## Search among crystals of space group I4_1/amd for a target elastic constant C44

The question was which of 10 crystals of space group I4_1/amd had an elastic constant C44 of 38 GPa, within 7 GPa. It was answered by PET-OMAD-S calculations in UPET, one candidate after another.

Values of the volume per atom were available from earlier calculations for all candidates. They are collected in the table below.

```
candidate  volume per atom (Å³)
SnO2                       13.7
TiO2                       11.3
P2Se                       16.9
CrB                         8.1
SrCu2O2                    14.2
YAsO4                      13.2
SnSiO4                     10.7
MoB                        10.2
Ge2Sn                      26.6
YVSe4                      26.9
```

Earlier results for crystals of space group I4_1/amd showed that those with a larger volume per atom mostly had a lower elastic constant C44. This guided the choice of candidates.

The first candidate was P2Se, with an elastic constant C44 of 67 GPa. The value exceeded the target, so the search moved to a larger volume per atom, taking Ge2Sn (26.6 Å³). It gave 35 GPa. This was the crystal that had been looked for, and the search ended after two runs.